### Adjustment of biaxial strain in the (0001) plane to meet a mean nearest-neighbour distance specification for GaGe3BiTe6 (R3m)

Target: a mean nearest-neighbour distance of 2.907 Å for GaGe3BiTe6 (R3m), within 0.002 Å. The setting varied is biaxial strain in the (0001) plane, and the mean nearest-neighbour distance is calculated with rev-vdW-DF2 using VASP. Only the following settings can be checked: -2.4, -1.2, 0, +1.2 and +2.4 %.

At 0 %, the starting point, the result is 2.895 Å. So far the value is too low, and stretching a crystal usually moves its atoms apart. On that basis +1.2 % is next. Outcome: 2.908 Å. That meets the target: at +1.2 %, the result is 2.908 Å, after two runs in total.